This memo describes a search for the pressure at which W2MoTeO12 (Pmmm) has a mean nearest-neighbour distance of 1.8956 Å, with a tolerance of 0.0006 Å. The calculations use PBEsol in VASP 6.6.1. Calculations are available only at the following settings: 0, 1.5, 3 and 4.5 GPa.

At 1.5 GPa, the initial run gives 1.8912 Å. At this stage the result is too low. It is known that pressure usually brings the atoms closer together. The search therefore moves to 0 GPa, where the value is 1.8952 Å. The result is close enough to the target, and the search stops after two runs.